A target band gap among films with (101) faces that contain oxygen

This section searches 11 films with (101) faces that contain oxygen for a band gap of 4.98 eV, with a tolerance of 0.09 eV. The calculations use HSE06 in the unnamed plane-wave code and proceed candidate by candidate.

The mean nearest-neighbour distance of each candidate has been calculated before. The table that follows reports these results.

| candidate | crystal structure | film | mean nearest-neighbour distance (Å) |
|---|---|---|---|
| Sr3Al2O6(101) | I4/mmm | 3.7 Å | 1.9874 |
| TiO2(101) | I4_1/amd | 14.0 Å | 1.8644 |
| CaMoO4(101) | I4_1/a | 4.7 Å | 1.8367 |
| BiVO4(101) | I4_1/a | 4.7 Å | 1.7591 |
| CaWO4(101) | I4_1/a | 14.2 Å | 1.8753 |
| LaZnPO(101) | P4/nmm | 10.9 Å | 2.3535 |
| ScVO4(101) | I4_1/a | 8.8 Å | 1.7604 |
| HfGeO4(101) | I4_1/a | 8.8 Å | 1.8095 |
| BeO(101) | P4_2/mnm | 7.0 Å | 1.5416 |
| YVO4(101) | I4_1/a | 4.6 Å | 1.7768 |
| Ba3Lu2O6(101) | I4/mmm | 12.6 Å | 2.2477 |

Among films with (101) faces that contain oxygen, a larger mean nearest-neighbour distance has in earlier results mostly gone together with a smaller band gap. The search draws on this tendency.

For Ba3Lu2O6(101), the first candidate, the calculation yields 3.88 eV. Since the value is too low, the next candidate should have a smaller mean nearest-neighbour distance. For Sr3Al2O6(101) (1.9874 Å), the result is 3.98 eV. Too low a result points to a crystal with a smaller mean nearest-neighbour distance. The choice is HfGeO4(101), with 1.8095 Å. It yields 5.01 eV. With this result the target is met within the tolerance. This crystal is the answer, and the search took three runs.